In this part I wanted to find out which of 10 crystals of space group Imm2 has a formation energy of -3.116 eV/atom, within 0.030 eV/atom. I calculated the formation energy for one candidate at a time with PBEsol in SIESTA 5.4.2. The following table shows the mean nearest-neighbour distance of the candidates, as known from earlier calculations.

| candidate | mean nearest-neighbour distance (Å) |
|---|---|
| CaZn2Si2 | 2.567 |
| Mg4CdSe4S | 2.545 |
| MoSnTe2S2 | 2.564 |
| YNbO4 | 1.942 |
| SiGeSn | 2.493 |
| BaZn2Si2 | 2.703 |
| LaZn2Si2 | 2.589 |
| HfTa3WC5 | 2.211 |
| SrZn2Si2 | 2.633 |
| Hf2CoRu2Si4 | 2.419 |

Earlier results for crystals of space group Imm2 show that those with a larger mean nearest-neighbour distance mostly have a higher formation energy. I used this to guide my choice. The search started with CaZn2Si2, whose formation energy turned out to be -0.266 eV/atom. The value was too high. I therefore picked YNbO4, with a smaller mean nearest-neighbour distance of 1.942 Å, and got -3.114 eV/atom. That meets the target of -3.116 eV/atom within the tolerance, so this is the crystal I wanted, found after two runs.